Adjusting biaxial strain in the (001) plane to reach a set in-plane stress for AlGa3In2N6 (Pm)

PET-OMat-S calculations in UPET 0.3.1 are used to find at which biaxial strain in the (001) plane the in-plane stress of AlGa3In2N6 (Pm) equals −2.3 GPa, within 0.5 GPa. The accessible settings are limited to -1.5, -0.75, +0.75 and +1.5 %, and no intermediate values can be run.

The first run, at −1.5 %, gives −5.1 GPa. Because more stretching needs more tensile stress, a value that is too low indicates which side to search next. The choice is +0.75 %, giving 2.5 GPa.

The last two runs, joined by a straight line, put the target near −0.67 %. −0.75 % is the closest available setting and gives −2.4 GPa. That result lies within the tolerance, so the search stops here after three runs.